The aim here is to find the shear strain between [001] and [110] at which VRu (CsCl type) attains a mean nearest-neighbour distance of 2.5371 Å, to within 0.0030 Å. The answer comes from calculations with PET-OMat-S, run in UPET. Calculations are available only at the following settings: 0, +1.8, +3.6 and +5.4 %.

At 0 %, the starting point, the calculation returns 2.6031 Å. With the extreme setting of the first run giving too high a result, every remaining candidate lay on a single side of it. Of these, +3.6 % was tried next, and the calculation returned 2.5589 Å. A linear estimate from the two most recent results points to roughly +5.4 %. The closest setting that can be used is +5.4 %, and it yields 2.5369 Å. This meets the target within the tolerance, and three runs were needed in all.